The question for AlGa3AsP3 (Cm) is at which thickness of a film with (010) faces its ionisation energy reaches 5.84 eV, within 0.02 eV. We answer it with LDA calculations in GPAW. Before these calculations, the structures were relaxed with a different method, PBE. It is worth keeping in mind that the runs are limited to a fixed set of settings, namely 3.9, 5.9, 7.9 and 9.8 Å.

At 9.8 Å, the starting point, the result is 5.52 eV. Since the first run, made at the end of the range, gave a value that was too low, every setting that could raise it lies on the same side. We take 5.9 Å next and find 5.61 eV. We continue in the same direction to 3.9 Å, since the last step did not go far enough, and obtain 5.83 eV. This result is close enough to the target of 5.84 eV, and the search stops after three runs.